Among 14 crystals that contain oxygen, we look for a mean nearest-neighbour distance of 1.750 Å. A deviation of up to 0.020 Å is accepted. Candidates are calculated one by one with revTPSS, using VASP.

The table below gives the mean atomic mass of all candidates. These values are known beforehand.

| candidate | mean atomic mass (u) |
|---|---|
| Ba2TaAlO6 (P4/mmm) | 58 |
| As2O3 (P-3m1) | 40 |
| HfSiO4 (Cmmm) | 45 |
| BaHfAl2O6 (I-42m) | 47 |
| Li2TaSbO6 (R-3) | 41 |
| Cs2Rb2Br2O (I4/mmm) | 88 |
| Al3Ga3WO12 (R3) | 35 |
| Ga2FeO4 (spinel) | 37 |
| AlIn2BO6 (R32) | 36 |
| RuO2 (rutile) | 44 |
| Sb2O3 (P-3m1) | 58 |
| WO3 (P4/ncc) | 58 |
| TiSi3O8 (C2/m) | 22 |
| TiGe2O6 (C222) | 32 |

Among crystals that contain oxygen, earlier results link mean atomic mass and mean nearest-neighbour distance: those with a higher mean atomic mass mostly have a larger mean nearest-neighbour distance. This helps us pick.

For BaHfAl2O6, the first candidate, the mean nearest-neighbour distance is 2.019 Å.

Above the target. Next candidate: Al3Ga3WO12, with a lower mean atomic mass of 35 u. Result: 1.898 Å.

Too high. We move to a lower mean atomic mass and pick TiGe2O6, whose mean atomic mass is 32 u. This gives 1.751 Å.

The result is within the tolerance of the target. We have found the crystal.